The in-plane stress of NaRhO2 (R-3m) is to be brought to 8.65 GPa, within 0.90 GPa, by choosing the biaxial strain in the (0001) plane. Calculations use PBEsol in GPAW 26.7.0. Only the settings -3, -1.5, +1.5 and +3 % are available for calculation.

The first run, at −3 %, gives −9.19 GPa. The search has so far given a value that is too low. We used the fact that more stretching needs more tensile stress to choose the next setting. That setting is +1.5 %. The result is 4.43 GPa. Drawing a straight line through the last two runs gives about +2.9 %. At +3 %, the nearest available setting, the result is 8.66 GPa. The deviation from 8.65 GPa is within the tolerance. In total, the search took three runs.